At which pressure does the lattice parameter c of TlGe2AsN4 (I-4) come to 8.15 Å, within 0.06 Å? This is answered with PBEsol in GPAW. The available runs are limited to 0, 2, 4 and 8 GPa.

The first run, at 0 GPa, gives 8.29 Å.

The next run uses 2 GPa and gives 8.13 Å. This choice follows from the last result, which was too high, and from the fact that pressure usually shortens the lattice parameters. The result is close enough to the target. The search took two runs.